Finding a crystal with a chosen refractive index among crystals of three elements

There are 12 crystals of three elements to choose from. We look for one with a refractive index of 2.601, within 0.030. The refractive index is calculated with PBEsol in VASP, one candidate at a time.

For each candidate, the minimum direct gap is already known from previous calculations. The table collects them.

| candidate | structure | minimum direct gap (eV) |
|---|---|---|
| B4PN3 | P-43m | 1.516 |
| Al6WO12 | R-3 | 3.205 |
| CaCu2O2 | I4_1/amd | 1.367 |
| ScH3O3 | P6_3/m | 4.334 |
| CrCdO4 | I4_1/amd | 2.080 |
| YInO3 | R32 | 2.775 |
| SiGeO4 | Pmmm | 2.944 |
| LiGaS2 | P-3m1 | 2.022 |
| SrNb2O6 | P4/mmm | 2.084 |
| YGaO3 | R3c | 3.923 |
| Na2SnO3 | Cmcm | 2.057 |
| MgZn2Se3 | P3m1 | 1.433 |

Earlier results for crystals of three elements show a trend. Those with a larger minimum direct gap mostly have a lower refractive index. We use this to choose the next candidate.

The first calculation is for ScH3O3. It gives 1.940.

We are below the target. Next is SrNb2O6, with a smaller minimum direct gap of 2.084 eV. Its result is 2.468.

By a straight line through the last two results, we need a minimum direct gap of about 1.517 eV. B4PN3 has 1.516 eV, the nearest value left. Its result is 2.485.

The result is below the target. The next candidate should have a smaller minimum direct gap. We take CaCu2O2, whose minimum direct gap is 1.367 eV. It gives 2.604.

The value agrees with 2.601 within the tolerance. So this crystal is the one we wanted.